The question is which biaxial strain in the (001) plane brings the density of Ti3Au (Pm-3n) to 8.84 g/cm³, within 0.02 g/cm³. Runs with r2SCAN in VASP are used to find it. Each calculation must use one of the settings -2, -1, 0, +1 and +2 %. Settings outside this list are not available.

The search begins at +1 %, which gives 8.48 g/cm³. It is known that stretching a crystal usually lowers its density. With the current value too low, this fixes the side on which the next setting lies. The run at 0 % gave 8.59 g/cm³. A linear estimate from the last two results points to about -2.3 %. The run at -2 %, the closest available setting, gives 8.83 g/cm³. This value is within the tolerance. The search ends after three runs.